It is to be determined at which strain along [0001] under uniaxial stress a volume per atom of 15.51 Å³ ± 0.02 Å³ is obtained for NbAl10W (R-3). PBEsol calculations are run in VASP for this. Runs may be carried out at -2, -1, 0, +1 and +2 %, and at no other settings.

The first run is made at 0 %, and 15.58 Å³ is obtained. Because stretching a crystal usually gives it more volume, a value that is too high indicates on which side the next setting should lie. The setting −1 % was taken and yielded 15.50 Å³. Since the tolerance is satisfied, the search stops at this point, after two runs.